Searching crystals of space group P4mm for a wanted Fermi velocity

The aim here is to find, among 13 crystals of space group P4mm, one with a Fermi velocity of 3.64 ×10⁵ m/s to within 0.06 ×10⁵ m/s. Each candidate is calculated in turn using PBE in VASP.

From earlier calculations, we have the following values of volume per atom for the candidates.

```
candidate,volume per atom (Å³)
FeCoNi2,11.11
TiCoCuRu,13.09
ZrInCoAu,18.24
TiCuRuW,14.62
TiAlNiAg,14.91
FeCo2Pd,12.36
CoNi2Pt,12.25
CuBiO2,15.08
TiFeCoPt,13.61
LiTiNiCu,13.60
AlCdCoRu,14.50
TiNbCoRu,14.62
TiAlNiCu,13.41
```

Earlier results for crystals of space group P4mm show that those with a larger volume per atom mostly have a higher Fermi velocity, which helps guide the choice here.

1. The first candidate is AlCdCoRu, with a Fermi velocity of 2.88 ×10⁵ m/s.
2. The last result is too low, which points to a crystal with a larger volume per atom. For CuBiO2, with 15.08 Å³, we get 5.00 ×10⁵ m/s.
3. Too high, so a smaller volume per atom is called for. The next choice is TiCuRuW, at 14.62 Å³, and it yields 3.63 ×10⁵ m/s.

That makes it the crystal the search was after, and it ends after three runs.